The question was which of 12 films that contain tin has a surface energy of 0.52 J/m², within 0.03 J/m². The surface energy had to be calculated with PET-OMat-S in UPET for one candidate at a time. From earlier calculations, the mean nearest-neighbour distance of every candidate is already known. The values are as follows.

| candidate | crystal structure | film | mean nearest-neighbour distance (Å) |
|---|---|---|---|
| Sn5Te4Se(11-20) | R-3m | 4.4 Å | 2.92 |
| Si2GeSnC2(010) | Cm | 3.5 Å | 1.94 |
| Na2LiSn(10-10) | P6_3/mmc | 13.0 Å | 2.97 |
| SnPb4Se5(100) | I4/mmm | 4.3 Å | 2.85 |
| Ni2CuSn(100) | Ama2 | 6.4 Å | 2.57 |
| NiCuAgSn(110) | F-43m | 4.4 Å | 2.63 |
| SnSe(001) | rock salt | 15.1 Å | 2.89 |
| Y2AlSi2Sn(010) | C2/m | 4.2 Å | 2.69 |
| Ga3Sn(010) | Cm | 10.5 Å | 2.59 |
| GeSnTe2(010) | Cm | 6.4 Å | 2.79 |
| BaAu2Sn2(100) | P4/nmm | 4.8 Å | 2.89 |
| Ni3Sn4(001) | C2/m | 5.0 Å | 2.58 |

To choose the next candidate, I relied on earlier results for films that contain tin: those with a larger mean nearest-neighbour distance mostly show a lower surface energy.

1. For Ni2CuSn(100), the first candidate, the result was 1.20 J/m².
2. As the value was too high, I moved to Na2LiSn(10-10), whose mean nearest-neighbour distance of 2.97 Å is larger. It gave 0.49 J/m².

This is the crystal sought. The search took two runs in total.